# The longitudinal speed of sound of crystals of two elements and the selection of a candidate

This section seeks, among 13 crystals of two elements, one whose longitudinal speed of sound is 4.59 km/s within 0.10 km/s. Each candidate is calculated in turn with SevenNet-0 in SevenNet 0.13.0.

From earlier calculations, the volume per atom is available for every candidate. These values appear in the table that follows.

| candidate | structure | volume per atom (Å³) |
|---|---|---|
| FePd | R-3m | 13.8 |
| ZrV3 | Fm-3m | 15.8 |
| GdCd2 | cubic Laves | 24.8 |
| Nb3Hg | Pm-3n | 18.7 |
| TaAg4 | I4/m | 17.9 |
| Ni4Pd | C2/m | 11.8 |
| InSb | zinc blende | 36.5 |
| CaSe | rock salt | 26.5 |
| Al8Co3 | C2/m | 13.4 |
| MgZn2 | cubic Laves | 16.9 |
| CuO | wurtzite | 11.6 |
| LiGd | CsCl type | 26.4 |
| WO3 | P4/nmm | 14.4 |

Within crystals of two elements, earlier results show that the longitudinal speed of sound is mostly lower where the volume per atom is larger. This tendency guides the selection.

1. With InSb as the first candidate, the result is 3.19 km/s.
2. With the value too low, CaSe follows, having a smaller volume per atom of 26.5 Å³. It gives 4.56 km/s.

With this result inside the tolerance, the search among crystals ends after two runs.